We want to find the strain along [100] under uniaxial stress that brings the mean nearest-neighbour distance of Ta2O5 (Cmmm) to 1.939 Å, within 0.001 Å. The mean nearest-neighbour distance is calculated with PBEsol, using VASP 6.6.1. The available settings are limited to -0.8, 0, +0.8 and +1.6 %, and no runs are possible between or beyond them.

A first run at 0 % gives 1.936 Å.

So far the result is too low. It is known that stretching a crystal usually moves its atoms apart, and this points to +0.8 % as the next setting. That run gives 1.939 Å.

That is within the accepted range of the target, so the search finishes here.